Among 10 crystals that contain selenium, the aim was to find one whose density is 4.433 g/cm³, give or take 0.080 g/cm³. Each candidate was calculated in turn with PET-OMat-S, using UPET. The table below lists each candidate together with its mean atomic mass, known beforehand.

| candidate | structure | mean atomic mass (u) |
|---|---|---|
| MgCd3Se2S2 | Cmm2 | 72.95 |
| MgSe2 | Pa-3 | 60.75 |
| Na2LiCuSe2 | P-6m2 | 45.73 |
| CaAl4As4Se | R3m | 52.67 |
| GeSn2TeSe3 | P1 | 96.37 |
| Ga2Se2S | Imm2 | 65.89 |
| LiHoSe2 | R-3m | 82.45 |
| Y2MgSe4 | spinel | 74.00 |
| La2ScAlSe6 | Fm-3m | 82.36 |
| BaNaAgSnSe4 | C2 | 87.85 |

Among crystals that contain selenium, a higher mean atomic mass usually goes with a higher density, at least in earlier results. That steered which candidates I picked.

First up was BaNaAgSnSe4, at 4.848 g/cm³. With the result too high, I turned to La2ScAlSe6, which has a lower mean atomic mass (82.36 u), and obtained 5.393 g/cm³. The result for La2ScAlSe6 moved away from the target, against the rule of thumb, so the mean atomic mass is clearly not all that counts. Since the result is above the target, I picked Ga2Se2S, whose mean atomic mass is lower, at 65.89 u. It came out at 4.312 g/cm³. A linear estimate from the last two points suggests a mean atomic mass of roughly 67.73 u. The closest remaining candidate is MgCd3Se2S2 at 72.95 u, which gave 4.457 g/cm³. This crystal fits the target, so no further candidates needed checking.